Biaxial strain in the (0001) plane and the maximum zone-centre phonon frequency without LO shift of ZrPCl (P3m1)

For ZrPCl (P3m1), we look for the biaxial strain in the (0001) plane at which the maximum zone-centre phonon frequency without LO shift equals 364.7 cm⁻¹ within a tolerance of 1.0 cm⁻¹. The answer is found by running PBE+D3(BJ) calculations in VASP 6.6.1 at several settings. Runs can be carried out at -1.6, -0.8, 0, +0.8 and +1.6 % and at no other settings.

A first calculation at 0 % returns 356.4 cm⁻¹. The value is below the target. Since one run alone does not tell in which direction to go, a second one follows at +1.6 %, giving 345.0 cm⁻¹. A straight line through the last two runs reaches the target at about -1.16 %. The nearest available setting is -0.8 %, and the run there gives 361.8 cm⁻¹. Since the last change helped but did not go far enough, the next calculation is placed at -1.6 %, beyond the previous setting. It gives 367.1 cm⁻¹. No available setting gives a result within the tolerance of the target. The two neighbouring settings -1.6 % and -0.8 % bracket 364.7 cm⁻¹, and the closer of them, -1.6 %, gives 367.1 cm⁻¹. A straight line between their results would reach the target at about -1.24 %.